Adjusting biaxial strain in the (0001) plane to set the mean nearest-neighbour distance of Zr2Hf3Se10 (P-3m1)

For Zr2Hf3Se10 (P-3m1), the biaxial strain in the (0001) plane giving a mean nearest-neighbour distance of 2.6722 Å, within 0.0007 Å, was sought. The runs used PBE+D3(BJ) in VASP. Runs were available for -0.5, 0, +0.5 and +1 %, and only for these.

The search began at 0 %, which gave 2.6742 Å. The result up to this point was too high, and stretching a crystal usually moves its atoms apart. The search accordingly moved to −0.5 %, where the value was 2.6707 Å. The closest result was 2.6707 Å, obtained with −0.5 %. No setting fell within the tolerance: the neighbouring settings −0.5 % and 0 % gave results on either side of 2.6722 Å, and a straight line between them reached it at about −0.29 %.